This entry searches 11 crystals of space group R-3m that contain boron for a shear modulus of 165 GPa, within 4 GPa. Each candidate is calculated in turn with PBE in GPAW 26.7.0.

Earlier calculations provide these values of the formation energy:

```
candidate  formation energy (eV/atom)
LuY2B6                        −0.6110
Ti2MoB6                       −0.8402
NbMo2B6                       −0.4586
ZrTaB2                        −0.5594
Ta2NbB6                       −0.6857
Y2MgB6                        −0.4012
TaNb2B6                       −0.7160
Nb2MoB6                       −0.5914
ZrTa2B6                       −0.7944
TiMo2B6                       −0.5793
Zr2TaB6                       −0.9202
```

For crystals of space group R-3m that contain boron, the shear modulus mostly falls as the formation energy rises. Earlier results show this. The choice of the next candidate follows it. The first candidate is Ta2NbB6. Its shear modulus comes out at 206 GPa. Above the target. The search turns to NbMo2B6, whose formation energy is −0.4586 eV/atom, a higher value. Its result is 167 GPa. That is close enough to 165 GPa. This crystal is the one looked for.